Using rSCAN in GPAW, we calculate the band gap of 12 crystals that contain barium one by one until one comes within 0.10 eV of 2.53 eV. These calculations start from structures that had already been relaxed with PBEsol.

The mean atomic mass is already known for every candidate, as listed below.

| candidate | structure | mean atomic mass (u) |
|---|---|---|
| Ba2SrCl6 | P-62m | 63.89 |
| Ba2ZnTeO6 | Fm-3m | 56.36 |
| BaGe5 | Imma | 83.41 |
| BaSrHfTiO6 | I-4 | 54.73 |
| BaLu2Zr | P-6m2 | 144.62 |
| BaSi | Cmcm | 82.71 |
| BaZrO3 | cubic perovskite | 55.31 |
| BaSrLi2H6 | P4/mmm | 24.49 |
| Ba2SO | R-3m | 80.68 |
| Ba3SrO4 | Pm-3m | 70.45 |
| Ba2CaBiN | P4/mmm | 107.55 |
| BaTiO3 | cubic perovskite | 46.64 |

In earlier results for crystals that contain barium, the crystals with a smaller band gap were mostly the ones with a higher mean atomic mass, so we use the mean atomic mass to guide the search.

First up is Ba2CaBiN, with a band gap of 0.00 eV. The result is below the target, so we move to a lower mean atomic mass and try Ba2ZnTeO6, at 56.36 u. It gives 1.36 eV. That is too low. The next candidate, BaSrLi2H6, has a lower mean atomic mass (24.49 u) and gives 2.47 eV. So this crystal matches within the tolerance, and the search stops here.